# Finding the biaxial strain in the plane normal to [001] that gives GaAs (zinc blende) the wanted pressure

Using r2SCAN in the unnamed code, I search for the biaxial strain in the plane normal to [001] at which the pressure of GaAs (zinc blende) equals 0.8 GPa, within 0.1 GPa. The settings at which I am able to carry out runs are -3, -2.5, -2, -1.5, -1 and -0.5 %.

My first run is at -3 %. The result is 2.8 GPa.
My result is too high at this point. Since stretching a crystal lowers the pressure in it, the next setting should be -1.5 %. It gives 1.3 GPa.
A linear estimate based on the last two runs gives about -1.00 %. Since -1 % is the nearest setting available, I run it and find 0.9 GPa.
That is close enough to the target of 0.8 GPa, and I stop after three runs.